Screening crystals that contain scandium for a chosen Young's modulus

Which of 9 crystals that contain scandium has a Young's modulus of 234 GPa, within 10 GPa? The search answers this by calculating one candidate at a time with PET-OMat-S in UPET 0.3.1.

For each candidate, the formation energy is already known from previous calculations. The table collects these values.

```
candidate,structure,formation energy (eV/atom)
ScZr2N3,Immm,-1.90
ScAl3,Cu3Au type,-0.45
YScIn2N4,Fmmm,-0.77
ScAl6Ga3In2P12,P1,-0.51
ScInCu,P6_3/mmc,-0.33
Sc3Al3Ga2Ni,P-62m,-0.67
YSc5N6,C2/m,-1.91
LiScCo4Se8,F-43m,-0.54
CaScTlN2,R3m,-0.82
```

Within crystals that contain scandium, the Young's modulus is mostly lower where the formation energy is higher. This rule from earlier results directs the search.

The first candidate is LiScCo4Se8. Its Young's modulus comes out as 18 GPa. This is below the target. The next crystal is ScZr2N3, whose formation energy of -1.90 eV/atom is lower. It gives 368 GPa. The result is too high. So the search turns to a higher formation energy. The choice is YScIn2N4, at -0.77 eV/atom. Its result is 229 GPa. The tolerance is met. The search ends after three runs.